Using UPET 0.3.1 with PET-OMat-S, we searched for the strain along [001] under uniaxial stress that brought the density of TaNb4Ru5 (P2/m) to 10.83 g/cm³, within a tolerance of 0.01 g/cm³. Only the settings 0, +0.8, +1.6 and +2.4 % were available for the calculations.

We started at 0 % and obtained 10.91 g/cm³. The value obtained so far was too high. Since stretching a crystal usually lowers its density, the search moved to +1.6 %, which gave 10.86 g/cm³.

A straight line through the last two runs reached the target at about +2.56 %. The nearest available setting, +2.4 %, gave 10.83 g/cm³. The result was accordingly accepted as matching the target of 10.83 g/cm³, and the search was stopped.